**Setting the volume per atom of TaCr2WP4 (Amm2) by pressure**

Target: a volume per atom of 13.34 Å³ for TaCr2WP4 (Amm2), within 0.03 Å³. Setting: pressure. Method: r2SCAN in GPAW. The available settings are limited to 0, 3, 6 and 9 GPa.

The search opens with a run at 9 GPa. The result is 13.20 Å³.

6 GPa comes next, because the value is too low and pressure lowers the volume per atom. This run gives 13.36 Å³. This is close enough to 13.34 Å³, and the search ends.